**Finding the pressure at which Li4HgGeO4 (C2/m) reaches a given mean nearest-neighbour distance**

The aim was to find the pressure at which the mean nearest-neighbour distance of Li4HgGeO4 (C2/m) reached 1.9140 Å, within 0.0030 Å. Calculations with PBEsol in VASP were used to answer this. The workflow allowed runs at 0, 3, 6 and 12 GPa and at no other settings.

The first run, at 0 GPa, gave 1.9268 Å.
At this point the result was too high. It is known that pressure usually brings the atoms closer together. The search therefore moved to 6 GPa, which gave 1.8986 Å.
The last two runs, joined by a straight line, pointed to about 2.7 GPa. At 3 GPa, the closest available setting, the result was 1.9121 Å.
This was within the tolerance of the target, and the search ended after three runs.